### Workflow record: mean nearest-neighbour distance of RuO2 (rutile) controlled by thickness of a film with (001) faces

For RuO2 (rutile), the thickness of a film with (001) faces was sought at which the mean nearest-neighbour distance equalled 1.8958 Å to within 0.0030 Å. The runs used PBEsol in the unnamed plane-wave code. Calculations could be carried out only at 6.2, 10.8, 15.5 and 20.1 Å.

At 20.1 Å, the first run gave 1.9123 Å. A value that was too high came from the first run, which had used the setting at the end of the range. The search therefore continued with 10.8 Å on the only side left, and this run gave 1.8946 Å. The result lay close enough to the target of 1.8958 Å, so the search stopped here.